Calculations with PBEsol in VASP were used to find, among 11 crystals of space group Pmn2_1, one whose formation energy is −1.0241 eV/atom, within 0.0900 eV/atom. One candidate was calculated at a time.

From earlier calculations, the following values of mean nearest-neighbour distance are available for the candidates:

<table>
<tr><th>candidate</th><th>mean nearest-neighbour distance (Å)</th></tr>
<tr><td>AlBN2</td><td>1.636</td></tr>
<tr><td>Ti2Ni2SiSn</td><td>2.410</td></tr>
<tr><td>NiPdSi2</td><td>2.334</td></tr>
<tr><td>ZrTiPt2Si2</td><td>2.510</td></tr>
<tr><td>TaNbO5</td><td>1.885</td></tr>
<tr><td>Fe3NiP2</td><td>2.171</td></tr>
<tr><td>AuPdGe2</td><td>2.551</td></tr>
<tr><td>TaVO4</td><td>1.918</td></tr>
<tr><td>LiCuBr2</td><td>2.442</td></tr>
<tr><td>Al2PBr</td><td>2.368</td></tr>
<tr><td>CoSbS</td><td>2.313</td></tr>
</table>

Among crystals of space group Pmn2_1, earlier results indicate that the formation energy is mostly higher where the mean nearest-neighbour distance is larger. This served as a guide in the search.

First, TaVO4 was calculated, with a result of −2.6620 eV/atom. Too low a result was obtained, and the next candidate, LiCuBr2, was picked for its larger mean nearest-neighbour distance of 2.442 Å. Its result is −0.9937 eV/atom. After two runs, LiCuBr2 was found to meet the target, with −0.9937 eV/atom.